A worked example: the maximum atomic spin moment of ScFe2 (P6_3/mmc) as a function of the biaxial strain in the (0001) plane

Suppose we need the maximum atomic spin moment of ScFe2 (P6_3/mmc) to be 1.530 μB, to within 0.007 μB. At which biaxial strain in the (0001) plane does that happen? Calculations with PBEsol in VASP can tell us. In this tutorial, the only settings we can run are -1, 0, +1 and +2 %.

Starting at 0 %, the result is 1.482 μB. This value is below the target, and one point alone does not show the direction to move. A second run at +2 % gives 1.575 μB.

Next, we draw a straight line through the last two points. It meets the target near +1.0 %, so we run at +1 %, the closest setting, and get 1.530 μB. That is within the tolerance of the target, so the search is finished.